This search goes through 12 crystals that contain bismuth to find a minimum direct gap of 0.429 eV within 0.050 eV. The calculations use r2SCAN+rVV10 in VASP, one candidate at a time. The geometries used here come from an earlier relaxation with rev-vdW-DF2. The mean atomic mass is available for all candidates and appears in the following table.

```
candidate   structure  mean atomic mass (u)
GeBiSbTe4          Pm                 130.5
GeBi2Sb2I2       R-3m                 141.1
Ge2Bi2Te5         R3m                 133.5
Bi2TeSe2         R-3m                 140.7
GeBi4Te7        P-3m1                 150.1
Ca2TaBiO6        Pmm2                  56.6
AgBiSeCl2        Cmcm                  93.3
GeBi3SbSe7       P3m1                 114.5
AgBiNCl           R3m                  91.6
Ge2Bi2Te4S        R3m                 122.9
AgBiSCl2         Cmcm                  84.0
SnBi2Te4         R-3m                 149.6
```

For crystals that contain bismuth, earlier results link the mean atomic mass to the minimum direct gap. Those with a higher mean atomic mass mostly have a smaller minimum direct gap. The search makes use of this trend. The search starts with GeBi2Sb2I2, which gives 0.206 eV. Too low a result calls for a lower mean atomic mass. The candidate GeBiSbTe4, at 130.5 u, gives 0.297 eV. A linear estimate gives a mean atomic mass of about 115.1 u. Among the remaining candidates, GeBi3SbSe7 comes closest at 114.5 u. It gives 0.434 eV. The search ends with GeBi3SbSe7, whose value of 0.434 eV meets the target. This required three runs.